Which of the crystals that contain barium reaches the wanted formation energy?

This page follows a search among 8 crystals that contain barium for a formation energy of -2.643 eV/atom, within 0.060 eV/atom. Each candidate gets its own PBE calculation in SIESTA 5.4.2.

Previous calculations supply the mean nearest-neighbour distance for all candidates. We list them here.

```
candidate	mean nearest-neighbour distance (Å)
BaSrZrPbO6 (F-43m)	2.28
BaHf2PbO6 (P4/mmm)	2.26
Ba2Ca2LiMg3Zn4 (Pm)	3.05
Ba2LaAg3O7 (Pmmm)	2.25
Ba3Ta2O8 (R-3m)	2.05
BaSrPI (R3m)	3.22
Ba2NbRuO6 (Fm-3m)	2.19
Ba2YTaO6 (Fm-3m)	2.23
```

We choose candidates using a trend from earlier results for crystals that contain barium: where the mean nearest-neighbour distance is larger, the formation energy is mostly higher.

We begin with BaHf2PbO6 and obtain a formation energy of -3.007 eV/atom. Too low, so we pick BaSrZrPbO6, with a larger mean nearest-neighbour distance of 2.28 Å, and get -2.602 eV/atom. The search therefore ends with this crystal as the one we are looking for.